Among 15 films with (100) faces, one with an ionisation energy of 8.31 eV, to within 0.20 eV, is sought. Each candidate is calculated in turn with LDA in CP2K. Geometries were taken from a prior relaxation with r2SCAN. The table lists the band gap of each candidate from earlier calculations.

```
candidate,crystal structure,film,band gap (eV)
CdHg4Te5(100),I-4m2,9.2 Å,0.8
GaB2N3(100),Imm2,8.2 Å,2.1
YSc2InN4(100),I4/mmm,11.6 Å,0.9
AlInAs2(100),Pmn2_1,8.3 Å,1.3
Si5C(100),I-4m2,"5.4 Å, H-capped",0.4
TiGeO4(100),I-4m2,3.7 Å,3.3
GaAlN2(100),Pca2_1,10.9 Å,2.2
KHF2(100),I4/mcm,5.6 Å,7.0
Cd5Se4S(100),Immm,3.9 Å,1.4
SiSn(100),Imm2,"4.2 Å, H-capped",1.8
Si3GeSn2(100),Imm2,"8.2 Å, H-capped",0.7
Ga2In3P5(100),C2,18.0 Å,1.0
Al2InP3(100),Imm2,7.9 Å,1.4
Al2Ga3As5(100),I-4m2,8.0 Å,1.0
Ga3In2SbAs4(100),I-4m2,8.4 Å,0.5
```

Earlier results for films with (100) faces show that those with a larger band gap mostly have a higher ionisation energy. This trend guided the choice of candidates. The search starts with Ga2In3P5(100), which gives 4.73 eV. The target lies above this value, so KHF2(100), at a larger band gap of 7.0 eV, is calculated next: 8.79 eV. The target lies below this value, so GaAlN2(100), at a smaller band gap of 2.2 eV, is calculated next: 5.94 eV. Since the value is below the target, TiGeO4(100) is chosen for its larger band gap of 3.3 eV. Its result is 8.38 eV. This is the crystal that was looked for, and the search ends.